Out of 13 crystals of three elements, we wanted the one whose elastic constant C13 is 133 GPa, give or take 5 GPa. Each candidate was calculated in turn with r2SCAN, using the unnamed code. Previous calculations provide the volume per atom of all candidates, as follows:

```
candidate          volume per atom (Å³)
Ti2AlB (P6_3/mmc)                 15.02
Ta3GaRu2 (P4/mmm)                 16.13
LiTaO3 (R3c)                      10.51
AlBP2 (P-4m2)                     15.89
Al3BiO6 (R3)                       9.98
ZnSiAs2 (I-42d)                   21.48
Cd2HgS3 (P3m1)                    25.60
TaWC (P3m1)                       13.09
Si4SnC5 (I-4m2)                   11.34
Mg2Cd3S5 (I-4m2)                  24.26
AlCu2Pt (I-4m2)                   12.99
V2AlFe3 (P4/mmm)                  11.63
Zn2HgTe3 (P6_3mc)                 30.80
```

For crystals of three elements, earlier results suggest a trend: the volume per atom and the elastic constant C13 tend to move in opposite directions, so those with a larger volume per atom mostly have a lower elastic constant C13. This guides which one to pick.

Starting with AlCu2Pt, the calculated elastic constant C13 is 170 GPa. This is more than the target, which points toward a larger volume per atom. Ta3GaRu2, with 16.13 Å³, gives 134 GPa. This crystal is the answer, since its result is within the tolerance of the target.